**Search among crystals of space group I-4m2 for a target minimum direct gap**

The aim is to find, among 9 crystals of space group I-4m2, one with a minimum direct gap of 0.8 eV, within 0.1 eV. Candidates are calculated one after the other with HSE06@PBE in GPAW 26.7.0. Before these calculations, all structures had been relaxed with r2SCAN.

Candidates, with their mean atomic mass as already known:

| candidate | mean atomic mass (u) |
|---|---|
| ZrGeO4 | 38 |
| MgHg2Te3 | 135 |
| Zn2CdO3 | 49 |
| Ga2InP3 | 58 |
| Cd3Se2S | 88 |
| Al2InAs2P | 58 |
| Zn3SeS2 | 57 |
| Al3SbAs2 | 59 |
| CaMgNCl | 28 |

Earlier results for crystals of space group I-4m2 show that those with a higher mean atomic mass mostly have a smaller minimum direct gap. This guides the choice of candidates. First, Al3SbAs2 is calculated. Result: 1.9 eV. Since the value is above the target, the search moves to a higher mean atomic mass. Cd3Se2S, at 88 u, yields 1.5 eV. The result exceeds the target. Next comes MgHg2Te3, whose mean atomic mass is higher at 135 u. Result: 0.8 eV. This matches 0.8 eV within the tolerance. The search ends here.